# Tuning the band gap of In6AsP5 (C222) by biaxial strain in the (001) plane

This search varies the biaxial strain in the (001) plane for In6AsP5 (C222). The target is a band gap of 0.594 eV, give or take 0.020 eV. The calculations use r2SCAN+D3(BJ) in VASP 6.6.1. These calculations start from structures already relaxed with r2SCAN. We can run at -2.4, -1.2, 0, +1.2 and +2.4 %. No other settings are possible.

The first run, at 0 %, gives 0.865 eV. The value is too high. With one point the direction is unclear. At -2.4 %, the second run gives 0.900 eV. The result moved away from the target. Reversing the direction, we run at +1.2 % and get 0.726 eV. Not far enough yet. Continuing in the same direction to +2.4 % gives 0.589 eV. This falls within the tolerance of the target value, 0.594 eV. The search ends after four runs. An interpolation between the runs puts exactly 0.594 eV at roughly +2.36 %.

The runs appear below in the order in which they were carried out.

| strain (%) | band gap (eV) |
|---|---|
| 0 | 0.865 |
| -2.4 | 0.900 |
| 1.2 | 0.726 |
| 2.4 | 0.589 |